Target strain normal to the plane of NiSe (NiAs type) and the biaxial strain in the (11-20) plane that yields it

This section determines the biaxial strain in the (11-20) plane that gives NiSe (NiAs type) a strain normal to the plane of 1.1 %, within 0.2 %, from LDA calculations in GPAW. The available settings are limited to -2, -1, +1 and +2 %.

The first run, at +2 %, gives -2.4 %.
We know that a crystal that is stretched in a plane usually gets thinner across it. As the present value is too low, the search continues with +1 % and obtains -1.2 %.
A linear estimate from the last two runs places the target near -0.9 %. We run the closest available setting, -1 %, and obtain 1.2 %.
This lies within the tolerance of the target, and the search ends here.

The next table records the complete sequence of runs described in this section, in the order in which we made them.

```
strain (%)  normal strain (%)
2                        -2.4
1                        -1.2
-1                        1.2
```